Using PBE in SIESTA 5.4.2, the strain along the line at right angles to a shortest lattice vector under uniaxial stress was adjusted from run to run to bring the density of states near the Fermi level of TiVO4 (single layer) to 0.552 states/eV per atom, within 0.005 states/eV per atom. The available settings are limited to -1.5, -0.75, 0, +0.75 and +1.5 %.

Starting at 0 %, the value obtained is 0.590 states/eV per atom.

As the result exceeds the target and one run cannot indicate the way to go, a further calculation is done at -1.5 %, with a result of 0.637 states/eV per atom.

On a straight-line estimate the target falls at about +1.21 %, so the next run is at the nearest setting, +1.5 %. It gives 0.535 states/eV per atom.

The last two runs, joined by a straight line, point to about +1.00 %. Taking the nearest available setting, +0.75 %, gives 0.562 states/eV per atom.

No setting meets the target. The results for the neighbouring settings +0.75 % and +1.5 % lie either side of 0.552 states/eV per atom, but neither falls within the tolerance. The closer of the two is +0.75 %, at 0.562 states/eV per atom, and a straight line between them reaches 0.552 states/eV per atom at about +1.03 %.

Below is a complete list of the runs described in this section, in chronological order.

| strain (%) | DOS within 0.2 eV of the Fermi level (states/eV per atom) |
|---|---|
| 0 | 0.590 |
| -1.5 | 0.637 |
| 1.5 | 0.535 |
| 0.75 | 0.562 |